A screen of point defects in crystals that contain indium for a target maximum gap near the Fermi level

Candidates are calculated one after another until one has a maximum gap near the Fermi level of 0.71 eV, within 0.05 eV. The pool holds 8 point defects in crystals that contain indium. The method is LAK in VASP.

Earlier calculations give the change in volume per atom of each candidate. The table lists these values.

| candidate | crystal structure | defect | change in volume (%) |
|---|---|---|---|
| Al3In2N5 | R-3m | Ti-doped, cell of 40 atoms | -1.18 |
| ScAl2InN4 | R-3m | 12.5% Si | -0.80 |
| Ga2InN3 | R3 | Cd-doped, cell of 24 atoms | 0.35 |
| AlIn4As5 | R3m | 25% Cd | -0.09 |
| Al5InSb6 | Pm | Zn-doped, cell of 24 atoms | -0.31 |
| In5AsP4 | R3m | 8.33% S | 1.37 |
| In5As2P3 | I-4m2 | 10% Si | -2.28 |
| In2CdO4 | spinel | 25% Mg | -3.78 |

For point defects in crystals that contain indium, the change in volume per atom and the maximum gap near the Fermi level tend to move in opposite directions. A larger change in volume per atom usually means a smaller maximum gap near the Fermi level. The search uses this pattern.

1. The first candidate is In2CdO4 with 25% Mg. Its maximum gap near the Fermi level comes out as 1.89 eV.
2. This is above the target. The next candidate should have a larger change in volume per atom. The choice is ScAl2InN4 with 12.5% Si (-0.80 %), which gives 1.96 eV.
3. The step to ScAl2InN4 with 12.5% Si went the wrong way. The rule of thumb does not always hold. The change in volume per atom is one factor among others. Being above the target, this calls for a larger change in volume per atom. The next candidate is therefore In5AsP4 with 8.33% S, whose change in volume per atom of 1.37 % leads to 0.73 eV.

This crystal is the one that was looked for.